Target: an effective hole mass of 0.469 mₑ, within 0.050 mₑ. Candidates: 14 crystals of four elements. Method: LDA in CP2K 2026.2, one candidate per run.

The band gap of every candidate is known from earlier calculations:

| candidate | structure | band gap (eV) |
|---|---|---|
| LaAl2BiO6 | P4/nbm | 2.76 |
| ZnCd2SnO4 | Pmm2 | 0.86 |
| Y2AlGaN4 | Pmm2 | 1.11 |
| Al5GaSb2P4 | Cm | 0.63 |
| Mo4Te4Se3S | Cm | 0.42 |
| CdSiH2O4 | Pm | 2.32 |
| Cs2Ga2Br3Cl3 | Fmm2 | 0.60 |
| Zn2GePbP4 | I-4 | 0.55 |
| Al5Sb2As2P | Cm | 0.86 |
| Al2Ga2Sb3As | R3m | 0.38 |
| AlCuI3Br | Cm | 0.43 |
| ZnCd3Te2Se2 | Cm | 0.40 |
| ZnGa2SiAs4 | I-42m | 0.81 |
| Al3GaSb2As2 | Cmm2 | 0.44 |

Within crystals of four elements, earlier results indicate that the effective hole mass is mostly larger where the band gap is larger. This guides which candidate comes next.

The first candidate is ZnGa2SiAs4, with an effective hole mass of 0.135 mₑ. Below the target. Next is Y2AlGaN4, whose band gap is larger at 1.11 eV, giving 0.509 mₑ. This crystal is the one sought, and the search ends.